Which of these 13 crystals of space group R32 reaches a band gap of 5.32 eV, to within 0.20 eV? To find out, we run r2SCAN+D3(BJ)-ATM calculations in the unnamed code, one crystal after another. From earlier calculations, the volume per atom of every candidate is already known:

```
candidate  volume per atom (Å³)
BaZrAl2O6                  10.8
LaAl2BiO6                  10.8
GaInTe3                    29.9
GaInS3                     20.0
LaLuGa2O6                  11.2
GaInSe3                    23.4
BaTiAl2O6                  10.7
Ag5Sn                      18.0
BaHfAl2O6                  10.7
GaInO3                     11.1
LaScAl2O6                  10.2
GaIn3O6                    11.9
LaLuAl2O6                  10.4
```

In earlier results for crystals of space group R32, the band gap was mostly smaller where the volume per atom was larger. We use that to pick the next candidate. The first candidate is GaInSe3, and its band gap comes out at 0.00 eV. That is too low, so we move to a crystal with a smaller volume per atom: LaLuAl2O6, at 10.4 Å³. It gives 5.43 eV. This crystal meets the target within the tolerance. The search took two runs in total.